## Locating a crystal with a given density of states near the Fermi level among crystals that contain zirconium

In this exercise, the density of states near the Fermi level of 10 crystals that contain zirconium is calculated one candidate at a time, using r2SCAN in GPAW 26.7.0, until one comes within 0.040 states/eV per atom of 1.275 states/eV per atom. Each crystal structure was first relaxed with PBE, and the calculations were then performed on the relaxed structures. The table below lists the mean atomic mass of each candidate, which is already known.

```
candidate    structure  mean atomic mass (u)
Zr3Se           P6_322                 88.16
ZrN          rock salt                 52.62
ZrMoN2           P-3m1                 53.80
ZrAg2           I4/mmm                102.32
ZrMoCS           P-6m2                 57.81
ZrTi         CsCl type                 69.55
ZrZn2      cubic Laves                 73.99
MgZr3       Cu3Au type                 74.49
Zr2GeSn           P3m1                 93.45
ZrCd2      cubic Laves                105.35
```

Previous work on crystals that contain zirconium shows that a higher mean atomic mass mostly comes with a higher density of states near the Fermi level, which gives us a sensible order in which to try the candidates.

For MgZr3, the first candidate, the calculated density of states near the Fermi level is 1.064 states/eV per atom. The value lies below the target, and the next choice is therefore Zr3Se, with a higher mean atomic mass of 88.16 u. Its result is 0.641 states/eV per atom. Against expectation, the result for Zr3Se is further from the target. This shows that the mean atomic mass alone does not determine the outcome. We continue the search. Since the value is too low, we try ZrAg2, whose mean atomic mass is higher at 102.32 u. The result is 0.526 states/eV per atom. This result for ZrAg2 goes against the rule of thumb, moving away from the target. The mean atomic mass is evidently not the only factor, so the search goes on. Since the value is too low, we try ZrCd2, whose mean atomic mass is higher at 105.35 u. The result is 1.255 states/eV per atom. That matches the target of 1.275 states/eV per atom within the tolerance, and the search is complete after four runs.